At which strain along [001] under uniaxial stress does the density of RbTiCuN2 (P-4m2) reach 4.564 g/cm³, within 0.004 g/cm³? Calculations with PET-OMAD-S in UPET answer this. Runs are possible only at -0.75, 0, +0.75 and +1.5 %.

Starting at 0 %, the result is 4.590 g/cm³.

The current value is too high. Since stretching a crystal usually lowers its density, the next run uses +1.5 %, which gives 4.538 g/cm³.

From a straight line through the last two results, the target lies near +0.75 %. At +0.75 %, the closest available setting, the result is 4.566 g/cm³.

This meets the target 4.564 g/cm³ within the tolerance. The search ends here, after three runs.

The following table gives every run in order of execution.

```
strain (%)  density (g/cm³)
0                     4.590
1.5                   4.538
0.75                  4.566
```